You wanted to know what biaxial strain in the (001) plane brings the volume per atom of AlP (zinc blende) to 20.15 Å³, give or take 0.03 Å³. I ran PBEsol+D3(BJ) calculations in VASP to find out. We can run at -1.6, -0.8, 0, +0.8 and +1.6 %, but not at anything in between or beyond those.

To begin with I did a run at 0 % and got 19.99 Å³.

So far the value had come out too low. As stretching a crystal usually gives it more volume, the sensible next step was +1.6 %, and that run gave 20.27 Å³.

Drawing a straight line through the last two results gives about +0.91 % for the target. The closest setting I could use was +0.8 %, and there the result was 20.13 Å³.

That falls within the tolerance, so no further runs were needed.

I've listed every run below in the order it was carried out.

| strain (%) | volume per atom (Å³) |
|---|---|
| 0 | 19.99 |
| 1.6 | 20.27 |
| 0.8 | 20.13 |